Using PBE in the unnamed plane-wave code, we search 13 crystals that contain thallium for one with a formation energy of -1.598 eV/atom, allowing a deviation of 0.100 eV/atom. Candidates are calculated one at a time. Here are the candidates with their mean atomic mass, which is known in advance.

| candidate | structure | mean atomic mass (u) |
|---|---|---|
| RbTlSnF6 | P3m1 | 58.06 |
| Sc3Tl | Cu3Au type | 84.81 |
| InTl3CdAs4Se | R3m | 121.90 |
| Cs2InTlCl6 | Fm-3m | 79.77 |
| CsTlClF2 | Imm2 | 82.15 |
| ZnAlTlO4 | R3m | 51.53 |
| ScTl3C3 | P6_3/mmc | 99.16 |
| Tl2Pt | I4/mcm | 201.28 |
| NaTl | Fd-3m | 113.69 |
| Al2Tl2CoAu | R-3m | 119.77 |
| Tl2WCl6 | Fm-3m | 89.48 |
| La3Tl | Cu3Au type | 155.28 |
| KTlSnF6 | P3m1 | 52.91 |

Earlier results for crystals that contain thallium show that those with a higher mean atomic mass mostly have a higher formation energy. We use this to guide the choice of the next candidate.

A first calculation for Tl2Pt gives -0.056 eV/atom. Since the result is above the target, we look for a lower mean atomic mass. La3Tl, at 155.28 u, gives -0.240 eV/atom. That is too high. Moving to a lower mean atomic mass, we take ScTl3C3, whose mean atomic mass is 99.16 u. Its result is 1.044 eV/atom. The result for ScTl3C3 moved away from the target, against the rule of thumb. So the mean atomic mass is not all that counts. The search goes on. Since the result is above the target, we look for a lower mean atomic mass. ZnAlTlO4, at 51.53 u, gives -1.643 eV/atom. That is close enough to -1.598 eV/atom, and the search among the crystals is complete.